### The pressure that gives ZnO (zinc blende) a chosen linear thermal expansion coefficient at 300 K

For ZnO (zinc blende), the linear thermal expansion coefficient at 300 K depends on pressure. The aim is a value of 2.81 ×10⁻⁶/K, within 0.10 ×10⁻⁶/K. The calculations are done with PET-OMAD-S in UPET 0.3.1. The settings at which a calculation may be performed are restricted to 0, 1.5, 3 and 6 GPa.

The first run is at 0 GPa. It gives 3.37 ×10⁻⁶/K.

The first value was too high. It came from a setting at the end of the range. Every other setting lies on the same side. We try 1.5 GPa and get 2.77 ×10⁻⁶/K.

The value is close enough to the target. No further runs are needed.